At what biaxial strain in the (010) plane does the mean nearest-neighbour distance of Pt8Si7Ge (Cm) come to 2.430 Å, within 0.001 Å? This is answered by calculations with PET-OMAD-S, carried out in UPET 0.3.1. Calculations exist at -0.5, 0, +0.5 and +1 %. Settings in between were not run.

Starting at −0.5 %, the calculation gives 2.419 Å. So far the value is too low. It is known that stretching a crystal usually moves its atoms apart. This points to +0.5 % as the next setting, and the run there gives 2.426 Å.

The last two runs define a straight line that meets the target at about +1.07 %. The nearest setting available is +1 %, where the calculation gives 2.430 Å. This meets the target of 2.430 Å within the tolerance. The search took three runs in total.